The search described below seeks the biaxial strain in the (0001) plane at which TiGeO3 (R-3) has a volume per atom of 13.803 Å³, within 0.020 Å³, with every run done with rev-vdW-DF2 in VASP. Runs are available at -3, -2, -1 and 0 % and at no other settings, which means the setting in question can only be one of these.

The first run, at 0 %, gives 14.148 Å³.

It is known that stretching a crystal usually gives it more volume. With the current value too high, this pointed the search toward -2 %, and the run there gave 13.816 Å³. This satisfies the tolerance, and the search is complete.